The question is at which biaxial strain in the (100) plane the maximum atomic spin moment of NbMnS4 (Amm2) reaches 2.35 μB, within 0.01 μB. This is answered by calculations with rev-vdW-DF2 in VASP. Only a fixed set of settings can be used for the runs, namely 0, +0.8, +1.6 and +2.4 %.

The first run, at +2.4 %, gives 2.56 μB. +1.6 % was taken next, giving 2.49 μB. This follows because the first run, made at an extreme setting, was too high, so only settings on one side were left. From a straight line through the two most recent results, the target should be met near 0.00 %. The run was made at 0 %, the nearest possible setting, giving 2.34 μB. With this, the tolerance is satisfied and the search was stopped.